For TiSnC2 (R-3m), the aim is a density of 7.088 g/cm³, within 0.020 g/cm³. The question is what biaxial strain in the (0001) plane gets there, and PBEsol calculations in GPAW 26.7.0 answer it. The calculations can only be run at a fixed set of settings: -3.6, -2.4, -1.2 and 0 %.

To begin with, a calculation at 0 % yields 6.842 g/cm³. The result so far is too low, and physics points the way: stretching a crystal usually lowers its density. Moving accordingly to −1.2 % gives 6.960 g/cm³. By a linear estimate from the last two runs, the target lies near −2.5 %. The run at −2.4 %, the nearest setting available, gives 7.078 g/cm³. That meets the target within the tolerance, so no further runs are needed.